Of 8 crystals of space group Pna2_1, we looked for one with a minimum direct gap of 2.27 eV to within 0.09 eV, calculating the minimum direct gap with LDA in SIESTA 5.4.2 for one candidate at a time.

The mean atomic mass was already known for each candidate and is listed below.

| candidate | mean atomic mass (u) |
|---|---|
| CdTiO3 | 42 |
| InAlN2 | 42 |
| MgSiAs2 | 51 |
| ZnSnN2 | 53 |
| MgSiN2 | 20 |
| LiGaO2 | 27 |
| MgSiSb2 | 74 |
| MgSiP2 | 29 |

In earlier results for crystals of space group Pna2_1, the minimum direct gap was mostly smaller when the mean atomic mass was higher. The candidates were chosen with this in mind.

For the first candidate, LiGaO2, the minimum direct gap came out as 3.35 eV. Since the result was too high, we chose CdTiO3, with a higher mean atomic mass of 42 u. It gave 2.26 eV. This crystal was the one sought, which ended the search.